# A screen of crystals of space group P3m1 for a chosen volume per atom

Which of 12 crystals of space group P3m1 has a volume per atom of 10.9 Å³, within 0.5 Å³? We calculate the volume per atom one candidate at a time with SevenNet-l3i5 in SevenNet 0.13.0.

For every candidate, the mean atomic mass is already known and listed here.

| candidate | mean atomic mass (u) |
|---|---|
| TiTaN2 | 64.21 |
| MgZn2CdS4 | 49.46 |
| Al3SbN2 | 38.45 |
| Si2SnPbC2 | 67.68 |
| TiV2MoN4 | 37.72 |
| TaVMoC3 | 60.65 |
| NbGeC2 | 47.39 |
| Al7GaN8 | 23.17 |
| MgZnSn2O4 | 48.89 |
| Nb3VCN3 | 47.96 |
| GaIn2As3 | 87.35 |
| Ge2Pb5C3 | 121.73 |

Earlier results give us a hint for crystals of space group P3m1. Those whose mean atomic mass is higher mostly have a volume per atom that is larger, so we pick candidates with that in mind.

1. The search begins with MgZn2CdS4, which gives 22.4 Å³.
2. We need to come down, so we try a lower mean atomic mass: Al7GaN8 at 23.17 u, which gives 10.8 Å³.

That meets the target of 10.9 Å³, and this crystal is the one we were after.